To find the strain along [0001] under uniaxial stress for which the volume per atom of Zn2TeS (R3m) equals 24.475 Å³ within 0.010 Å³, we run a series of Stillinger-Weber calculations in LAMMPS. The choice is restricted to the settings 0, +0.75, +1.5 and +2.25 %, since runs are possible at these values only.

A first calculation at 0 % yields 24.276 Å³. It is well established that stretching a crystal usually gives it more volume. With the current value too low, the sensible next choice is +0.75 %, and it yields 24.376 Å³. From a linear estimate based on the last two runs, the target lies at about +1.49 %. Running at +1.5 %, the nearest available setting, yields 24.476 Å³. With the result inside the tolerance around the target of 24.475 Å³, the search is complete.